Matching a wanted elastic constant C13 within crystals that contain silver

To find which of 9 crystals that contain silver reaches an elastic constant C13 of 45.8 GPa (within 1.0 GPa), I ran r2SCAN in VASP on one candidate after another. From earlier calculations I already had the volume per atom of each candidate:

```
candidate           volume per atom (Å³)
Ga2CuAgO4 (P-6m2)                   11.5
AgHF2 (R-3m)                        13.9
InAgSe2 (I-42d)                     28.1
Al2CuAgO4 (P-6m2)                   10.5
YAgO2 (R-3m)                        16.5
LaAg2 (P6/mmm)                      24.7
Sc2AgAsSe2 (I-4m2)                  27.8
GaInAg2S4 (I-42m)                   22.9
AgGaS2 (P-4m2)                      21.4
```

Earlier results for crystals that contain silver suggest that the elastic constant C13 is mostly lower when the volume per atom is larger. That guided my choice.

For Al2CuAgO4, my first candidate, the elastic constant C13 is 78.1 GPa. Since the value is too high, the next choice is GaInAg2S4, whose volume per atom is larger at 22.9 Å³. The result is 55.6 GPa. With the value too high, the next candidate is Sc2AgAsSe2, with a larger volume per atom (27.8 Å³). It yields 49.2 GPa. This is too high, so a crystal with a larger volume per atom is next: InAgSe2, with 28.1 Å³. It gives 45.9 GPa. That matches 45.8 GPa, so this is the crystal I was after, found in four runs.